# Finding the biaxial strain in its plane that gives Bi2BrClO2 (single layer) a set minimum optical phonon frequency

At which biaxial strain in its plane does the minimum optical phonon frequency of Bi2BrClO2 (single layer) come to 48 cm⁻¹, within 2 cm⁻¹? We find out with r2SCAN in VASP 6.6.1. We can run the calculation only at -2, -1, 0, +1 and +2 %.

Run one uses +2 % and yields 33 cm⁻¹. With the first run placed at the extreme end of the range and its result too low, the search could only move in one direction. 0 % was therefore tried next, giving 59 cm⁻¹. We draw a straight line through the last two results. It hits the target near +0.8 %. We run at +1 %, the closest setting, and get 49 cm⁻¹. The result is within the tolerance, so no further run is needed.